# A screen of crystals that contain molybdenum for a given formation energy

We look for a formation energy of -1.687 eV/atom, within 0.030 eV/atom, among 11 crystals that contain molybdenum. Each candidate is calculated separately. The method is LDA, the program VASP. The known values of the mean atomic mass are these:

| candidate | mean atomic mass (u) |
|---|---|
| MoSiGe (Pmn2_1) | 65.55 |
| NiMo2B2 (Immm) | 54.44 |
| TiRu2MoN2 (P4mm) | 62.33 |
| CrMoN2 (P3m1) | 43.99 |
| Pt5Mo (P-62m) | 178.56 |
| Nb2W2Mo (C2/m) | 129.89 |
| WMo4 (Fmmm) | 113.53 |
| Ga2FeMoGe2 (P-4m2) | 72.75 |
| MoTeO6 (P4/mbm) | 39.94 |
| WMoN2 (Cm) | 76.95 |
| CaMoTe2Cl (I-4m2) | 85.34 |

The mean atomic mass helps us here. In earlier results for crystals that contain molybdenum, crystals with a higher mean atomic mass mostly also had a higher formation energy.

First we calculate Pt5Mo. Its formation energy is -0.192 eV/atom.

This lies above the target. So we move to a lower mean atomic mass. NiMo2B2 has 54.44 u and gives -0.546 eV/atom.

The value is above the target. Next comes MoTeO6, whose mean atomic mass is lower at 39.94 u. The result is -1.705 eV/atom.

This crystal meets the target of -1.687 eV/atom. The search ends after three runs.